It is to be found which of 12 crystals that contain niobium reaches a band gap of 5.042 eV to within 0.100 eV. For this, G0W0@PBE calculations in VASP are run on one candidate at a time. Before the values were calculated, the structures were relaxed with r2SCAN. The table below lists the known mean atomic mass of each candidate.

```json
[
  {"candidate": "ScNbO4", "structure": "P2/c", "mean atomic mass (u)": 33.6},
  {"candidate": "Ba2ScNbO6", "structure": "P4/mmm", "mean atomic mass (u)": 50.9},
  {"candidate": "NbFeSb", "structure": "half-Heusler", "mean atomic mass (u)": 90.2},
  {"candidate": "Na2TaNbO6", "structure": "Pmm2", "mean atomic mass (u)": 41.6},
  {"candidate": "Sc2TaNbO8", "structure": "P2", "mean atomic mass (u)": 41.0},
  {"candidate": "Nb2SnO6", "structure": "P-3m1", "mean atomic mass (u)": 44.5},
  {"candidate": "KNbO3", "structure": "P4mm", "mean atomic mass (u)": 36.0},
  {"candidate": "LiNbO3", "structure": "R3c", "mean atomic mass (u)": 29.6},
  {"candidate": "Ba2YNbO6", "structure": "Fm-3m", "mean atomic mass (u)": 55.2},
  {"candidate": "NaNbO3", "structure": "Amm2", "mean atomic mass (u)": 32.8},
  {"candidate": "NbO2F", "structure": "P4/mmm", "mean atomic mass (u)": 36.0},
  {"candidate": "ScNbPb2O6", "structure": "P4/mmm", "mean atomic mass (u)": 64.8}
]
```

In choosing candidates, use is made of earlier results for crystals that contain niobium, in which a smaller band gap was mostly found where the mean atomic mass was higher.

A first calculation was made for Ba2ScNbO6, giving 1.972 eV. The value is too low. The search moves to a lower mean atomic mass. For LiNbO3, with 29.6 u, the result is 5.100 eV. This is the crystal that was looked for, and no further candidates are examined. In total, two runs were required.